A density of 4.668 g/cm³, within 0.070 g/cm³, is sought among 11 crystals that contain sulfur. For this purpose, the candidates are calculated individually with MACE 0.3.16 at the MACE-MPA-0 level.

The candidates are listed below together with their mean atomic masses, which are known in advance.

| candidate | mean atomic mass (u) |
|---|---|
| Na3PS4 (P-42_1c) | 29 |
| HgSnS2 (R-3m) | 96 |
| Nb4VS8 (P6_3/mmc) | 52 |
| Zn2CdTe2S (Cm) | 88 |
| La2SO6 (C2/c) | 45 |
| BaNiS3 (P6_3/mmc) | 58 |
| HfCd2Cu4SnS8 (Amm2) | 65 |
| NbAlCd2S6 (R3) | 54 |
| Zn2Cu4SiGeS8 (C2) | 46 |
| Be4CdSe2S3 (R3m) | 40 |
| ZrTiGe2S8 (Immm) | 45 |

Candidates were chosen with reference to earlier results for crystals that contain sulfur, which show that a higher mean atomic mass mostly goes with a higher density.

1. Starting with HgSnS2, a value of 6.925 g/cm³ is obtained.
2. With the result above the target, BaNiS3 is selected next for its lower mean atomic mass of 58 u. This yields 4.555 g/cm³.
3. A linear estimate from the two most recent results points to a mean atomic mass of about 60 u. The nearest remaining candidate is HfCd2Cu4SnS8, with 65 u, for which 4.934 g/cm³ is obtained.

The search for a crystal with 4.668 g/cm³ was ended after three runs. The results indicate that such a crystal should have a mean atomic mass between 58 u and 65 u, yet the untried candidates all lie outside this range. The closest result is that of BaNiS3, 4.555 g/cm³.